My aim is a crystal among 13 crystals that contain phosphorus with a minimum direct gap of 1.55 eV, give or take 0.05 eV. I run PBE+D3 calculations in SIESTA for one candidate after another. The starting point was a set of structures relaxed earlier with PBEsol.

For every candidate I already have the mean atomic mass, given in this table.

| candidate | structure | mean atomic mass (u) |
|---|---|---|
| GaIn3P4 | R3m | 67.26 |
| Ga2InP3 | I-4m2 | 57.86 |
| Al8AsP7 | Cm | 31.72 |
| Al3GaP4 | P-43m | 34.32 |
| Ga4As3P | Pm | 66.83 |
| GaInP2 | P3m1 | 61.62 |
| Al4GaSb3P2 | R3m | 60.49 |
| Ga5InP6 | Cm | 54.11 |
| LuPO4 | I4_1/amd | 44.99 |
| Ga3AsP2 | P3m1 | 57.67 |
| Al3Ga2As3P2 | Imm2 | 50.71 |
| AlGa2P3 | I-4m2 | 43.23 |
| In8AsP7 | Cm | 75.64 |

To choose the next candidate, I relied on earlier results for crystals that contain phosphorus: in these, a higher mean atomic mass mostly comes with a smaller minimum direct gap.

1. The first candidate is LuPO4, with a minimum direct gap of 6.01 eV.
2. The value is above the target. I therefore chose In8AsP7, with its higher mean atomic mass of 75.64 u, and got 0.67 eV.
3. From a linear estimate over the last two runs, the mean atomic mass should be about 70.59 u. The closest remaining candidate is GaIn3P4 at 67.26 u, which gives 0.66 eV.
4. For GaIn3P4 the value moved the wrong way, contrary to what the rule of thumb suggests. So the mean atomic mass does not decide everything, and I carry on. Since the result is too low, I moved to Al4GaSb3P2, whose mean atomic mass is lower at 60.49 u. The result is 0.33 eV.
5. The result for Al4GaSb3P2 moved away from the target, against the rule of thumb, so the mean atomic mass is not all that counts. I continue the search. Since the result is too low, I moved to Ga5InP6, whose mean atomic mass is lower at 54.11 u. The result is 1.54 eV.

This crystal is the one that matches the target of 1.55 eV, so the search is complete.